Here is a search problem. Which of these 10 crystals that contain oxygen has a minimum direct gap of 6.2 eV to within 0.1 eV? We answer it with VASP 6.6.1 at the rMS-RPBEl level, one candidate after another. We already know the mean atomic mass of every candidate, as listed below.

```
candidate         structure  mean atomic mass (u)
SiO2               P4_12_12                 20.03
Ba2BiPO6              Fm-3m                 61.06
PbZrO3                  R3m                 69.28
PbTiO3                 P4mm                 60.61
TaAlPb2O6            P4/mmm                 71.83
SnPbO3                  R3m                 74.78
SiPbO3     cubic perovskite                 56.66
MgGeO3                 Cmcm                 28.99
HfPbO3                  R3m                 86.74
Ba2BiSbO6               R-3                 70.14
```

Earlier results for crystals that contain oxygen show that those with a higher mean atomic mass mostly have a smaller minimum direct gap. We use this to guide the choice. First up is MgGeO3, with a result of 3.0 eV. This is too low, so a crystal with a lower mean atomic mass is chosen next: SiO2, with a mean atomic mass of 20.03 u. It gives 6.2 eV. So this crystal is the one we were looking for.